**The pressure at which AlB3N4 (Pmm2) reaches the wanted volume per atom**

The volume per atom of AlB3N4 (Pmm2) should come to 9.26 Å³, within 0.05 Å³. I searched for the pressure that does this, using PBE+D3(BJ) in VASP 6.6.1. We can only run it at 0, 1.5, 3 and 4.5 GPa.

First I tried 0 GPa. The result was 9.92 Å³. We are too high at this point. It is known that pressure lowers the volume per atom. That points to 1.5 GPa, which gives 9.53 Å³. A straight line through the last two runs reaches the target at about 2.5 GPa. The nearest available setting is 3 GPa. It gave 9.24 Å³. This lies within the tolerance of the target. The search took three runs.